The biaxial strain in the (0001) plane at which WTeSe (P-3m1) reaches a target minimum direct gap

To find the biaxial strain in the (0001) plane giving WTeSe (P-3m1) a minimum direct gap of 1.161 eV (tolerance 0.020 eV), a series of LDA calculations was carried out in Quantum ESPRESSO. The geometries come from an earlier relaxation with r2SCAN+D3(BJ). The settings open to calculation are limited to -1, 0, +1 and +2 %.

Starting at 0 %, the result is 1.263 eV. This is too high, and a single run does not show which way to move, so a second run is made at +1 %. It gives 1.155 eV. This meets the target within the tolerance, so the search is complete after two runs.